**Strain along [111] under uniaxial stress and the band gap of MgSe (rock salt)**

Calculations with PBEsol in FLEUR are used to identify the strain along [111] under uniaxial stress that brings the band gap of MgSe (rock salt) to 1.693 eV, within 0.010 eV. Prior to these calculations, the structures were relaxed with r2SCAN. For this purpose, computations are limited to the values -3, -2, -1 and 0 %.

At 0 %, the first run produces a value of 1.763 eV.

A result above the target at the outermost setting leaves only one direction open for the search. The calculation proceeds to -1 %, which gives 1.693 eV. This value lies within the tolerance, and the search concludes.